Calculations with PBEsol, run in the unnamed plane-wave code, are used here to find the biaxial strain in the (100) plane that brings the in-plane stress of InB2N3 (Cmc2_1) to -5.7 GPa within 1.0 GPa. Here the choice is restricted: a run can be set up at -1.5, -0.75, +0.75 and +1.5 %, but nowhere else.

At +0.75 %, the starting point, the result is 5.2 GPa.

The result so far is too high, and physics points the way: more stretching needs more tensile stress. Moving accordingly to -0.75 % gives -5.6 GPa. Close enough: the search is complete.